Using PET-OMat-S in UPET 0.3.1, we search 10 crystals of space group P-43m for one with a density of 2.87 g/cm³, allowing a deviation of 0.30 g/cm³. Candidates are calculated one at a time.

For every candidate, the mean atomic mass is already known. It is given in the following table.

| candidate | mean atomic mass (u) |
|---|---|
| CaHF | 20.03 |
| Ti4CoIr3Sb4 | 109.51 |
| ZnHg3Te4 | 147.19 |
| MnPtSb | 123.93 |
| Pd4SnN4 | 66.71 |
| ZnHg3Se4 | 122.88 |
| MgZn3S4 | 43.59 |
| Mg3Pt3As4 | 95.78 |
| ZnHg3S4 | 99.42 |
| Si5C3 | 22.06 |

Earlier results for crystals of space group P-43m show that those with a higher mean atomic mass mostly have a higher density. We use this to guide the choice of the next candidate.

1. First, we calculate ZnHg3S4. The result is 6.58 g/cm³.
2. That is too high. Moving to a lower mean atomic mass, we take MgZn3S4, whose mean atomic mass is 43.59 u. Its result is 3.46 g/cm³.
3. From a linear estimate, a mean atomic mass of about 33.03 u should hit the target. Of the remaining crystals, Si5C3 is closest at 22.06 u, and its result is 2.88 g/cm³.

The result for Si5C3 is 2.88 g/cm³, which meets the target. This ends the search.